### Searching crystals with the half-Heusler structure that contain arsenic for a crystal with the density I need

Here 8 crystals with the half-Heusler structure that contain arsenic are screened for a density of 5.18 g/cm³, with a tolerance of 0.30 g/cm³, by calculating one candidate after the other with PBE in VASP 6.6.1.

The mean atomic mass is already known for every candidate and is listed below.

```
candidate  mean atomic mass (u)
LiCdAs                    64.76
LiZnAs                    49.08
ZrCoAs                    75.03
MnPtAs                   108.31
TiCoAs                    60.57
NaBeAs                    35.64
PtGeAs                   114.21
LiMgAs                    35.39
```

Since earlier results for crystals with the half-Heusler structure that contain arsenic show that a higher mean atomic mass mostly comes with a higher density, that relation is used to decide which candidate to try.

LiMgAs was calculated first and gives a density of 2.95 g/cm³.

As the result lies below the target, the search continues with LiCdAs, where the mean atomic mass is higher at 64.76 u, and obtains 5.06 g/cm³.

LiCdAs meets the target with 5.06 g/cm³, after two runs.